Using PBEsol in GPAW 26.7.0, we searched for the share of Al replaced by Ga that brings the longitudinal speed of sound of AlAgS2 (P3m1) to 5.434 km/s, with a tolerance of 0.030 km/s. The set of settings we were able to run comprises 0, 33.3, 66.7 and 100 % and nothing else.

We began at 66.7 % and obtained 4.958 km/s. That was lower than wanted, but one run could not show which way to go, so we probed at 100 % as well and found 4.779 km/s. Because the last step had led the wrong way, we reversed direction and ran at 33.3 %, obtaining 5.165 km/s. The value moved toward the target but did not reach it, so we pushed on to 0 % and obtained 5.426 km/s. This lies within the tolerance, so the search ended here after four runs.